Search for a target lattice parameter a among crystals of the CsCl type

The search covers 10 crystals of the CsCl type, with the goal of a lattice parameter a of 3.295 Å to within 0.030 Å. Candidates are calculated one by one with r2SCAN as implemented in VASP.

The table lists each candidate together with its mean atomic mass, which is already known.

```
candidate  mean atomic mass (u)
AlIr                      109.6
KF                         29.0
InSb                      118.3
NaF                        21.0
HfPt                      186.8
NaCl                       29.2
AlCu                       45.3
NiSi                       43.4
TiO                        31.9
LiF                        13.0
```

Earlier results for crystals of the CsCl type show that those with a higher mean atomic mass mostly have a larger lattice parameter a. This guides the choice of candidates.

The calculation for KF, the first candidate, gives 3.178 Å. Since the result is below the target, a crystal with a higher mean atomic mass is chosen next. This is AlCu, whose mean atomic mass is 45.3 u, and its result is 2.957 Å. The result for AlCu moved away from the target, against the rule of thumb, so the mean atomic mass is not the only factor that matters. The search continues. Since the result is below the target, a crystal with a higher mean atomic mass is chosen next. This is AlIr, whose mean atomic mass is 109.6 u, and its result is 2.994 Å. The result lies below the target, so the search turns to HfPt, whose mean atomic mass of 186.8 u is higher. Its calculated value is 3.309 Å. This is close enough to the target of 3.295 Å, and the search among the crystals ends here.